Among 16 crystals of space group Imm2 that contain sulfur, the goal is a formation energy of −1.2704 eV/atom, within 0.0400 eV/atom. Candidates are calculated individually with PBEsol using Quantum ESPRESSO.

Here is the mean atomic mass of every candidate, which is already available.

```
candidate   mean atomic mass (u)
Zn2BeSe2S                     55
Zn5TeSe2S2                    68
Mg3Se2S                       44
Cd2HgSeS2                     95
Hg3SeS2                      124
Cd5TeSeS3                     86
Zn7Se6S                       69
Zn3SeS2                       57
Au2GeS3                       94
MgCd2SeS2                     65
Cd3SeS2                       80
Zn5TeSe3S                     72
Zn5TeSeS3                     63
ZnHg2Te2S                    126
Mg7SeS6                       32
Ga2SeS2                       57
```

Earlier results show that, for crystals of space group Imm2 that contain sulfur, those with a higher mean atomic mass mostly have a higher formation energy. The choice of candidates follows this. The first candidate is Cd3SeS2, with a formation energy of −0.6012 eV/atom. That is too high, so the next candidate should have a lower mean atomic mass: Mg7SeS6, with 32 u. It gives −1.3881 eV/atom. A straight line through the last two results puts the target at a mean atomic mass of about 39 u. Of the remaining candidates, Mg3Se2S is closest, at 44 u, and it gives −1.2766 eV/atom. This crystal matches the target within tolerance, which ends the search.